Here we look for a biaxial strain in the (0001) plane that brings the in-plane stress of Sc3In2N5 (R-3m) to 1.802 GPa. The tolerance is 0.400 GPa. The runs use CHGNet 0.3.0 in the chgnet package. Keep the available settings in mind. They are -1.6, -0.8, +0.8 and +1.6 %, and nothing in between.

Our first setting is -1.6 %. It gives -4.149 GPa. The last value was too low. Since more stretching needs more tensile stress, the right move is toward +0.8 %. The result there is 1.993 GPa. Good, that is within the tolerance. No more runs are needed.